Setting the strain along [001] under uniaxial stress for a given transverse strain of CoNi2PtSi4 (Pm)

The question is at which strain along [001] under uniaxial stress the transverse strain of CoNi2PtSi4 (Pm) reaches -0.7 %, within 0.1 %. It is answered by r2SCAN calculations in VASP 6.6.1. The runs are restricted to -2, -1, +1 and +2 %.

The search is started at -2 %, where 0.6 % results. It is known that a crystal that is stretched in one direction usually shrinks across it. With the current value too high, the search was therefore moved to +1 %, which gave -0.3 %. The last two runs are joined by a straight line, which meets the target at about +2.3 %. The nearest setting, +2 %, gives -0.6 %. With this, the target of -0.7 % is met within the tolerance, and the search is ended.